Calculations with CHGNet 0.3.0+D3(BJ) in the chgnet package serve to find the strain along [0001] under uniaxial stress that brings the volume per atom of GdO (zinc blende) to 18.652 Å³, to within 0.007 Å³. Calculations are available only at 0, +1.2, +2.4 and +3.6 %, so the answer must be chosen from these settings.

In the first run, at 0 %, the value obtained is 18.518 Å³. The value so far is too low. Since stretching a crystal usually gives it more volume, the next run uses +1.2 %, which gives 18.536 Å³. As the previous step helped but did not suffice, the setting is moved on to +3.6 %. The result is 18.655 Å³. With this result inside the tolerance, the search stops.